Tuning the maximum zone-centre phonon frequency without LO shift of ScCuTeS (Pmm2) by strain along [001] under uniaxial stress

We searched for the strain along [001] under uniaxial stress that brings the maximum zone-centre phonon frequency without LO shift of ScCuTeS (Pmm2) to 376 cm⁻¹ within 1 cm⁻¹, calculating each setting with r2SCAN in VASP. Calculations are available only at -3, -2, -1 and 0 %, so the answer is limited to these settings.

At 0 %, the starting point, the result is 379 cm⁻¹. With the first run at an extreme setting giving too high a value, there was only one way to go, and −2 % was run next, giving 373 cm⁻¹. From a straight line through the two latest points, the target should lie at about −1.0 %. The closest setting, −1 %, gives 376 cm⁻¹. The target, 376 cm⁻¹, is thus reached within the tolerance after three runs, and the search ends.